The maximum zone-centre phonon frequency without LO shift of Al2PN (P-4m2) should come to 489.12 cm⁻¹ (tolerance 0.90 cm⁻¹). The biaxial strain in the (110) plane is varied, and each setting is calculated with PBE in the unnamed plane-wave code. We can set up runs at 0, +0.8, +1.6 and +2.4 % and at no other setting.

Run 1, at 0 %, yields 508.06 cm⁻¹.

First run used the outermost setting, and the value was too high. That leaves settings on one side only. Next: +1.6 %, which gives 492.87 cm⁻¹.

Not yet at the target, though the trend is right. At +2.4 % the result is 489.56 cm⁻¹.

Target reached, and the search ends after three runs.

Each run from the steps above appears here in sequence.

| strain (%) | max. phonon at Γ, no LO shift (cm⁻¹) |
|---|---|
| 0 | 508.06 |
| 1.6 | 492.87 |
| 2.4 | 489.56 |